Our aim was to locate the biaxial strain in the (001) plane at which SiGe (Pmma) has a volume per atom of 22.222 Å³, allowing a deviation of 0.030 Å³, and we did this through a series of PBE calculations in VASP 6.6.1. Our runs are restricted to -1, -0.5, 0, +0.5 and +1 %, which means any answer must come from among these points.

We began at 0 % and obtained 21.935 Å³. Since stretching a crystal usually gives it more volume, and the value found so far was too low, the search shifted to +0.5 %, where the result was 22.079 Å³. The last two runs, joined by a straight line, point to about +1.00 %. At +1 %, the nearest setting we could use, the calculation gave 22.219 Å³. The run at +1 % gave 22.219 Å³, which satisfies the target of 22.222 Å³. In total the search took three runs.